The aim is to find the share of Br replaced by I at which K4Br3Cl (Im-3m) has a density of 3.26 g/cm³, to within 0.02 g/cm³. The runs use PBEsol in VASP 6.6.1. We can only run the calculations at 0, 33.3, 66.7 and 100 %.

At 0 %, the first result is 3.04 g/cm³. The value from the first run, made at the extreme setting, is too low. With only one direction left, we take 33.3 % next. The result is 3.14 g/cm³. A straight line through the last two runs reaches the target at about 73 %. The nearest available setting is 66.7 %, which gives 3.25 g/cm³. This meets the target of 3.26 g/cm³ within the tolerance. The search is complete.